# Matching a target formation energy within crystals that contain nickel

Using r2SCAN in VASP 6.6.1, we calculate the formation energy of 12 crystals that contain nickel one by one until one comes within 0.030 eV/atom of −0.479 eV/atom. For each candidate, the mean nearest-neighbour distance is already known from earlier calculations:

```
candidate             mean nearest-neighbour distance (Å)
Co3NiSi4 (R3)                                       2.303
NiCu2Sn (Heusler)                                   2.600
Al4CoNi2Pt (P4/mmm)                                 2.496
CoNi2Pt12 (I4/m)                                    2.710
AlNi (Pmmn)                                         2.458
Ni4Pd3SiGe4 (I4mm)                                  2.415
MnFeNiPd (P4mm)                                     2.550
Ni4Pt3SiGe3 (P3m1)                                  2.405
NiRu2Si6 (I4/mmm)                                   2.381
TaCo2Ni (R-3m)                                      2.475
NiAuSn8 (C222)                                      2.725
Mg2Ni (antifluorite)                                2.633
```

In earlier results for crystals that contain nickel, the crystals with a higher formation energy were mostly the ones with a larger mean nearest-neighbour distance, so we use the mean nearest-neighbour distance to guide the search.

1. The first candidate is NiCu2Sn, and its formation energy comes out as 0.067 eV/atom.
2. Too high, so the next candidate should have a smaller mean nearest-neighbour distance. We take Co3NiSi4 (2.303 Å) and get −0.487 eV/atom.

So this crystal matches within the tolerance, and the search stops here.